Tuning the mean nearest-neighbour distance of AlGa2N3 (R3) through the biaxial strain in the (0001) plane

To find the biaxial strain in the (0001) plane at which AlGa2N3 (R3) attains a mean nearest-neighbour distance of 1.949 Å, within 0.002 Å, we performed a series of PBE calculations with VASP. Since runs are possible only at -1.2, 0, +1.2 and +2.4 %, the answer is restricted to these values.

The first calculation, at 0 %, gives 1.929 Å.

It is known that stretching a crystal usually moves its atoms apart. As the current result was too low, this pointed to +2.4 % as the next setting, and the run there gave 1.949 Å. This is close enough to the target of 1.949 Å to fall within the tolerance, which ended the search.